**The strain along [010] under uniaxial stress at which KTlO (C2/m) reaches a chosen effective hole mass**

The task is to find the strain along [010] under uniaxial stress at which the effective hole mass of KTlO (C2/m) reaches 1.45 mₑ, within 0.01 mₑ. We answer it with PBEsol calculations in VASP 6.6.1. Calculations are available only at -3.6, -2.4, -1.2 and 0 %, so the answer has to be chosen from among these settings.

At 0 %, the first run gives a value of 1.51 mₑ. We started at one end of the available settings, and the value there is too high. Only the settings on the opposite side can help, so the next run uses −2.4 % and yields 1.45 mₑ. With this result inside the tolerance, the search is finished.